Target estimated Vickers hardness: candidates from crystals of two elements

Which of these 13 crystals of two elements comes to an estimated Vickers hardness of 6.5 GPa within 0.2 GPa? Candidates are taken one at a time, with PET-OMAD-S calculations in UPET 0.3.1. The bulk modulus of each candidate is known from earlier calculations:

| candidate | bulk modulus (GPa) |
|---|---|
| Ge7C (Pmn2_1) | 77.66 |
| Si5C (I-4m2) | 112.63 |
| Si3Sn5 (P-43m) | 51.34 |
| Ge2C (I4_1/amd) | 118.95 |
| SiSn (wurtzite) | 57.90 |
| Si7Ge (R3m) | 85.15 |
| Si5Sn (P3m1) | 75.46 |
| Si3Sn (R3m) | 69.59 |
| SiGe2 (C2/m) | 70.92 |
| GaSb (R-3m) | 46.27 |
| InN (zinc blende) | 130.51 |
| Ge11Sn (P3m1) | 57.93 |
| Si7Ge3 (R3m) | 80.79 |

The choice is steered by earlier results for crystals of two elements, in which bulk modulus and estimated Vickers hardness mostly rise together, a higher bulk modulus going with a higher estimated Vickers hardness.

1. First up is Si7Ge3, which gives 7.0 GPa.
2. Since that is too high, Si5Sn is run next for its lower bulk modulus (75.46 GPa). It gives 5.7 GPa.
3. By a linear estimate the target sits at a bulk modulus of about 78.74 GPa, so the next candidate is Ge7C, with 77.66 GPa, the nearest of those left. Result: 6.5 GPa.

That matches the target of 6.5 GPa. Search closed after three runs.